The aim is to find the share of Ga replaced by Al at which the Poisson's ratio of GaAs (zinc blende) reaches 0.248, within 0.001. Calculations with PBEsol in VASP are used to answer this. Because the runs were restricted to 0, 25, 50, 75 and 100 %, intermediate settings are not considered here.

The first run, at 25 %, gives 0.251. Too high a value after one run leaves the direction open, so 50 % is tried next and gives 0.258. The previous step was in the wrong direction. A run on the opposite side, at 0 %, yields 0.244. The target 0.248 falls between the results for 0 % and 25 %, which are adjacent settings. Both miss the tolerance. Closest: 25 %, at 0.251. A straight line between the two results crosses the target near 14 %.

The runs described above are listed below in the order in which they were carried out.

| share replaced (%) | Poisson's ratio |
|---|---|
| 25 | 0.251 |
| 50 | 0.258 |
| 0 | 0.244 |